The search described below seeks the pressure at which Al5AgS8 (F-43m) has a volume per atom of 16.37 Å³, within 0.09 Å³, with every run done with PBE+D3(BJ) in VASP. Runs are available at 0, 3, 6, 9 and 12 GPa and at no other settings, which means the setting in question can only be one of these.

The initial run is made at 0 GPa and gives 18.19 Å³. It is known that pressure lowers the volume per atom. With the current value too high, this pointed the search toward 6 GPa, and the run there gave 17.16 Å³.

Drawing a straight line through the two most recent points puts the target at roughly 10.6 GPa, and the run at 12 GPa, the nearest available setting, yields 16.38 Å³. The result is within the tolerance of the target, which concludes the search.